We sought, among 15 crystals that contain tantalum, a crystal with a phonon-limited resistivity at 300 K of 20.4 μΩ cm to within 0.9 μΩ cm. Candidates were calculated one after another with PBEsol using the unnamed code. Earlier calculations provide the Fermi velocity for all candidates, as summarised below.

| candidate | mean Fermi velocity (×10⁵ m/s) |
|---|---|
| TiTaC2 (R-3m) | 6.8 |
| TaMo3 (Cmmm) | 7.2 |
| TaVN2 (P-6m2) | 3.1 |
| TaAlIr2 (P4/mmm) | 7.1 |
| TaSiC2 (P3m1) | 3.4 |
| TiTaRuW (F-43m) | 4.7 |
| TaWMo2 (F-43m) | 7.5 |
| TaWN2 (Imm2) | 5.6 |
| TaNb2W (Heusler) | 6.3 |
| TaSiC2 (R-3m) | 6.7 |
| TiTaW2 (P4mm) | 4.4 |
| Ta2AlCu (P4/mmm) | 3.6 |
| TiTaN (P3m1) | 3.8 |
| TiTaCN (R3m) | 6.8 |
| TaIr3 (Cu3Au type) | 6.1 |

The choice of candidates was guided by earlier results for crystals that contain tantalum, in which a higher Fermi velocity mostly goes with a lower phonon-limited resistivity at 300 K.

We began with TiTaRuW, for which the phonon-limited resistivity at 300 K is 9.3 μΩ cm. As the result falls short of the target, we turned to a crystal with a lower Fermi velocity, namely Ta2AlCu (3.6 ×10⁵ m/s), which yields 27.6 μΩ cm. Fitting a straight line to the last two points, the target corresponds to a Fermi velocity near 4.0 ×10⁵ m/s. TiTaN, at 3.8 ×10⁵ m/s, is the nearest candidate left and yields 20.8 μΩ cm. As this value matches the target within the tolerance, the search ends with this crystal, after three runs in total.